# Crystals of space group Pmmm screened by Debye temperature

Calculations with PET-OMAD-S in UPET are used to find which of 12 crystals of space group Pmmm has a Debye temperature of 399 K. Candidates are taken one by one, and a deviation of up to 20 K is accepted.

The table below gives the mean nearest-neighbour distance of every candidate, taken from earlier calculations.

\begin{tabular}{lr}
\hline
candidate & mean nearest-neighbour distance (Å) \\
\hline
Ti2NbVSi4 & 2.534 \\
YNbB4 & 2.032 \\
YTaB4 & 2.026 \\
LiYInP2 & 2.627 \\
Ta2AlCu & 2.721 \\
Ti2CdPb & 2.951 \\
Ta3NbC4 & 2.211 \\
ZrVSi2 & 2.642 \\
YVB4 & 1.969 \\
HfTiB4 & 1.977 \\
Hf2SiGe & 2.709 \\
NbPtSi2 & 2.660 \\
\hline
\end{tabular}

Previous results for crystals of space group Pmmm suggest a link: a larger mean nearest-neighbour distance mostly comes with a lower Debye temperature. The choice of candidates follows this. First comes YNbB4, with a Debye temperature of 828 K. The value lies above the target, so the next candidate needs a larger mean nearest-neighbour distance. Hf2SiGe, with 2.709 Å, gives 247 K. By a linear estimate from the last two results, the target lies near a mean nearest-neighbour distance of 2.532 Å. The closest candidate left is Ti2NbVSi4 (2.534 Å). It gives 432 K. The last two results, on a straight line, point to a mean nearest-neighbour distance of about 2.565 Å. Among those left, LiYInP2 is closest with 2.627 Å. Its result is 313 K. The search ends without a match. Based on the results so far and the rule that guided the search, the wanted crystal should have a mean nearest-neighbour distance between 2.534 Å and 2.627 Å. None of the untried candidates falls in that range. The closest result was that of Ti2NbVSi4, at 432 K.